For MgPbSe2 (I4/mcm), the pressure is varied until the lattice parameter a equals 7.486 Å within 0.010 Å. All runs use PBE in CP2K. Calculations are possible at 0, 1, 2 and 4 GPa and at no other setting.

The first run is made at 0 GPa. Result: 7.601 Å.

So far the result is too high. It is known that pressure usually shortens the lattice parameters. The next setting was therefore 2 GPa, which gave 7.492 Å.

With this, the target of 7.486 Å is matched within the tolerance. The search ends here.